To find where the band gap of FeC5O5 (C2/c) comes to 3.239 eV, within 0.006 eV, we vary the pressure and calculate each setting with rVV10 in the unnamed plane-wave code. Only the settings 0, 1, 2 and 3 GPa are available for calculation.

The first run, at 0 GPa, gives 3.355 eV. No setting lies past the first one, and that first run gives a value that is too high. The search therefore turns to the remaining side and tries 1 GPa, which produces 3.295 eV.

A straight line through the last two runs reaches the target at about 1.9 GPa. The nearest available setting is 2 GPa, and it gives 3.260 eV. A linear estimate places the target around 2.6 GPa. We take the nearest setting, 3 GPa, and obtain 3.236 eV. This result lies close enough to the target of 3.239 eV, and the search ends after four runs.